## Screening of crystals that contain germanium for a given effective hole mass

The search covers 11 crystals that contain germanium. Effective hole mass is calculated successively with PBE in GPAW until a value within 0.10 mₑ of 0.78 mₑ is found. Crystal structures were relaxed with PBEsol before these calculations. The band gap of each candidate is known from earlier calculations:

```
candidate     structure  band gap (eV)
Hf2SiGeO8          Cmm2           2.66
Ge2SnC3            Imm2           1.36
SiGeSnCO8          Imm2           2.12
ZnAl2GeN4            Pm           1.57
ZnGeP2            I-42d           1.18
SiGeS4              I-4           2.33
Si6GeSn3C2           P3           0.60
Rb2Ge2Br3Cl3      P-4m2           0.42
ZrHfSiGeO8        I-4m2           4.79
MgZnGe2O6            R3           3.02
Si3Ge3N8             Pm           3.35
```

The choice of the next candidate follows a trend seen in earlier results for crystals that contain germanium: a larger band gap mostly comes with a larger effective hole mass.

The search starts with Si3Ge3N8, which gives 1.29 mₑ. Too high. Next candidate with a smaller band gap: Hf2SiGeO8 (2.66 eV), result 2.16 mₑ. For Hf2SiGeO8, the deviation from the target increased despite the trend in band gap. The rule of thumb does not hold in every case. Since the value is above the target, ZnGeP2 is chosen for its smaller band gap (1.18 eV). Result: 0.19 mₑ. A straight line through the last two results puts the target at a band gap of about 1.62 eV. Of the candidates left, ZnAl2GeN4 comes nearest, at 1.57 eV, and it gives 0.72 mₑ. The result matches 0.78 mₑ, so this crystal is the one sought. The search ends after four runs.